The aim was to find the strain along [001] under uniaxial stress for which the density of TiN (rock salt) equals 5.27 g/cm³ within 0.01 g/cm³. All runs used PBE in VASP. Calculations are available only at the following settings: 0, +1.2, +2.4 and +3.6 %.

At 0 %, the calculation gives 5.36 g/cm³. It is known that stretching a crystal usually lowers its density. As the value so far was too high, the search moved to +1.2 %, where the result was 5.31 g/cm³. Drawing a straight line through the two most recent runs gives an estimate of about +2.2 %. The nearest setting available is +2.4 %, which yields 5.27 g/cm³. With the target of 5.27 g/cm³ reproduced within the tolerance, the search is complete.

The table below summarizes all runs described above, in chronological order.

```
strain (%)	density (g/cm³)
0	5.36
1.2	5.31
2.4	5.27
```